## Screening crystals that contain platinum for a chosen mean nearest-neighbour distance

Our task is to find, among 15 crystals that contain platinum, a crystal with a mean nearest-neighbour distance of 2.50 Å, within 0.01 Å. Each candidate is calculated in turn with PET-OMAD-S, using UPET 0.3.1. For each candidate the mean atomic mass is already known, as the following table shows.

| candidate | structure | mean atomic mass (u) |
|---|---|---|
| AgPtIr3 | R3m | 175.9 |
| AgPt | P4/mmm | 151.5 |
| ZrPt2Si2 | I4/mmm | 107.5 |
| LiZnPtSn | F-43m | 96.5 |
| Pt3Rh | Cmmm | 172.0 |
| NbPtSi2 | Pmmm | 86.0 |
| HfPtSi | Pnma | 133.9 |
| Pt5Te4 | P2_1/c | 165.1 |
| MgZnAu2Pt8 | Cm | 170.4 |
| Pt4Te3S | I-42m | 149.4 |
| Ti3Pt3SiGe2 | I-4m2 | 100.2 |
| Al3NiPtRh | P4mm | 72.9 |
| TaPt | Pmma | 188.0 |
| Ti5Pt3Si8 | Pm | 65.6 |
| YPt5 | P6/mmm | 177.4 |

Among crystals that contain platinum, a higher mean atomic mass has mostly gone together with a larger mean nearest-neighbour distance in earlier results. We use this trend to decide which candidate to try next. For the first candidate, MgZnAu2Pt8, the mean nearest-neighbour distance comes to 2.74 Å. This is too high, so a crystal with a lower mean atomic mass is chosen next: NbPtSi2, with a mean atomic mass of 86.0 u. It gives 2.66 Å. As the last result is too high, we pick Ti5Pt3Si8, whose mean atomic mass of 65.6 u is lower, and find 2.48 Å. If we draw a straight line through the last two results, the target falls at a mean atomic mass of roughly 67.9 u. The closest remaining candidate is Al3NiPtRh, at 72.9 u, which yields 2.54 Å. At this point the search can go no further. The rule we have followed, together with what the calculations have shown, puts the mean atomic mass of the wanted crystal somewhere between 65.6 u and 72.9 u, yet none of the remaining candidates lies there. Of everything computed in the four runs, the value for Ti5Pt3Si8 came closest, at 2.48 Å.